**Searching crystals of space group I-42d for a target band gap**

We calculate the band gap of 11 crystals of space group I-42d one after another, with G0W0@PBE in VASP, until one lands within 0.10 eV of 3.85 eV. The geometries are those relaxed beforehand with PBE. The mean atomic mass of every candidate is already known:

\begin{tabular}{lr}
\hline
candidate & mean atomic mass (u) \\
\hline
SiS2 & 30.7 \\
SnS2 & 60.9 \\
SiSnC2 & 42.7 \\
GaAlN2 & 31.2 \\
SiSe2 & 62.0 \\
LiPN2 & 16.5 \\
MgSiP2 & 28.6 \\
SiO2 & 20.0 \\
BeGeAs2 & 57.9 \\
SiPbC2 & 64.8 \\
LiAgF2 & 38.2 \\
\hline
\end{tabular}

Among crystals of space group I-42d, earlier results show that a higher mean atomic mass mostly goes with a smaller band gap. This guides the choice. We start with LiPN2. Its band gap comes out as 5.28 eV. The result exceeds the target. We move to a higher mean atomic mass and pick SiS2 (30.7 u), which gives 4.61 eV. A linear estimate points to a mean atomic mass of roughly 46.8 u. The closest remaining candidate is SiSnC2, with 42.7 u. It yields 1.89 eV. The linear estimate from the last two results is a mean atomic mass of about 34.1 u. The nearest remaining candidate is GaAlN2, at 31.2 u, which gives 4.07 eV. Since the value is too high, we choose LiAgF2, whose mean atomic mass is higher at 38.2 u. Its result is 3.80 eV. The value falls within the tolerance, which makes this the crystal the search looks for.